**A target surface energy among films with (11-20) faces**

Which of 11 films with (11-20) faces has a surface energy of 0.345 J/m², within 0.060 J/m²? I calculate the surface energy with PBE in VASP, one candidate at a time. From earlier calculations I already know the mean nearest-neighbour distance of each candidate:

| candidate | crystal structure | film | mean nearest-neighbour distance (Å) |
|---|---|---|---|
| GaAlP2(11-20) | P3m1 | 5.8 Å | 2.347 |
| NaCaLaI6(11-20) | P312 | 15.9 Å | 3.112 |
| Cd2TeS(11-20) | R3m | 4.4 Å | 2.569 |
| Al2AsP(11-20) | R3m | 13.9 Å | 2.390 |
| NiPd(11-20) | R-3m | 6.7 Å | 2.517 |
| FeCo(11-20) | R-3m | 5.1 Å | 2.422 |
| AlGa2In2P5(11-20) | R3m | 4.0 Å | 2.371 |
| TiCu(11-20) | WC type | 8.1 Å | 2.480 |
| PtAs2(11-20) | CdI2 type | 3.6 Å | 2.467 |
| ZrHfSe4(11-20) | R-3m | 7.5 Å | 2.649 |
| Al2In3Sb3As2(11-20) | R3m | 4.4 Å | 2.623 |

Among films with (11-20) faces, a larger mean nearest-neighbour distance mostly goes with a lower surface energy, as earlier results show. This tells me which candidate to try.

1. I start with NaCaLaI6(11-20), whose surface energy comes out as 0.149 J/m².
2. Too low, so the next candidate should have a smaller mean nearest-neighbour distance. I pick Al2In3Sb3As2(11-20), with 2.623 Å, which gives 0.325 J/m².

So this is the crystal the search was after, and I stop here.